The question here is which pressure brings the lattice parameter a of TiCu (P4/nmm) to 3.04 Å, within 0.01 Å. We answer it with EAM calculations in LAMMPS. Results can be obtained for 0, 1.5, 3 and 6 GPa and nothing in between.

The first run, at 0 GPa, gives 3.10 Å.

With the current value too high, we can use a simple physical fact. Pressure usually shortens the lattice parameters. Following this, the search moves to 3 GPa and obtains 3.07 Å.

A straight line through the last two runs reaches the target at about 6.0 GPa. The nearest available setting is 6 GPa, which gives 3.05 Å.

This is close enough to the target of 3.04 Å, and the search stops.